The target is a Fermi velocity of 11.6 ×10⁵ m/s ± 0.1 ×10⁵ m/s for Tl (hcp). The pressure is varied and each setting is evaluated with PBE in VASP. Calculations are available only at the following settings: 0, 1.5, 3 and 4.5 GPa.

The first setting, 0 GPa, yields 10.4 ×10⁵ m/s. With the first result, obtained at the end of the range, lying below the target, the remaining candidates all lie on one side. 1.5 GPa follows and yields 10.9 ×10⁵ m/s. Taking the last two results as linear gives about 3.6 GPa for the target. The nearest available setting is 3 GPa, with 11.3 ×10⁵ m/s. From a straight line through the last two runs, the target lies at about 4.1 GPa. The run at 4.5 GPa, the closest available setting, gives 11.6 ×10⁵ m/s. With this result inside the tolerance, the search concludes after four runs.